The elastic constant C33 of 12 crystals that contain carbon is computed candidate by candidate at the PET-OMAD-S level in UPET until a value of 314.45 GPa within 20.00 GPa is obtained. Below, the candidates are given with the formation energy known from earlier calculations.

| candidate | structure | formation energy (eV/atom) |
|---|---|---|
| TiTaWC3 | I4mm | -0.5458 |
| TiW3C2N2 | P3m1 | -0.5978 |
| Zr5C2N3 | R-3m | -1.6099 |
| TaSi3Ge3C | P3m1 | 0.1875 |
| Zr2HfC3 | I4/mmm | -0.9574 |
| Zr4Bi4C | I4/mmm | 0.2220 |
| HfTiC2 | P4/mmm | -0.9049 |
| VSi5C6 | P-4m2 | -0.1363 |
| TiTaNb2C4 | I-4m2 | -0.7588 |
| TaWCN | P31m | -0.6849 |
| HfMoC | P3m1 | -0.4886 |
| TaNbCN | R-3m | -0.9733 |

In previous results for crystals that contain carbon, the formation energy and the elastic constant C33 tend to move in opposite directions, so a higher formation energy is taken to indicate a lower elastic constant C33 when candidates are selected.

1. The search begins with HfTiC2, for which an elastic constant C33 of 532.46 GPa is calculated.
2. Since this result is too high, a crystal with a higher formation energy is selected next: HfMoC, with -0.4886 eV/atom, which gives 371.03 GPa.
3. A higher formation energy is sought next because the value is too high, and VSi5C6, with a formation energy of -0.1363 eV/atom, gives 348.56 GPa.
4. The value exceeds the target, so a candidate with a higher formation energy is chosen. For TaSi3Ge3C (0.1875 eV/atom), 187.74 GPa is obtained.

The search was concluded without a match. Based on the results obtained and the selection rule applied, the sought crystal is expected to have a formation energy between -0.1363 eV/atom and 0.1875 eV/atom, but no untried candidate falls within this interval. The closest result, 348.56 GPa, was obtained for VSi5C6.